Finding a target transverse speed of sound among crystals of space group I-4m2

This memo tracks a search through 10 crystals of space group I-4m2 for a transverse speed of sound of 3.257 km/s, within 0.090 km/s. Each candidate is run separately with SevenNet-0 in SevenNet.

Here is the known mean atomic mass for every candidate.

```json
[
  {"candidate": "Hf2SiGeO8", "mean atomic mass (u)": 49},
  {"candidate": "Zr2SiGeO8", "mean atomic mass (u)": 34},
  {"candidate": "Zn3Te2Se", "mean atomic mass (u)": 88},
  {"candidate": "La2Ti3PdO10", "mean atomic mass (u)": 43},
  {"candidate": "HfTiSiGeO8", "mean atomic mass (u)": 38},
  {"candidate": "In2CuPSe2", "mean atomic mass (u)": 80},
  {"candidate": "Ge5SnPb4", "mean atomic mass (u)": 131},
  {"candidate": "In3Sb2P", "mean atomic mass (u)": 103},
  {"candidate": "Ti2SiGeO8", "mean atomic mass (u)": 27},
  {"candidate": "Mg3Se2S", "mean atomic mass (u)": 44}
]
```

The choice is guided by earlier results for crystals of space group I-4m2, where a higher mean atomic mass usually came with a lower transverse speed of sound.

We start with Mg3Se2S. Its transverse speed of sound is 2.517 km/s.

Since the value is too low, we try Zr2SiGeO8, which has a lower mean atomic mass of 34 u. Result: 4.101 km/s.

From the last two runs, a linear estimate suggests a mean atomic mass near 39 u. HfTiSiGeO8 is closest among the rest at 38 u, and it comes out at 3.684 km/s.

Too high. Next is La2Ti3PdO10, whose mean atomic mass is higher at 43 u, and it gives 2.974 km/s.

No hit this time. With a target of 3.257 km/s and the rule we searched by, the mean atomic mass we need lies between 38 u and 43 u, and none of the untried candidates falls inside it. This is after four runs. The closest value on record is La2Ti3PdO10's, 2.974 km/s.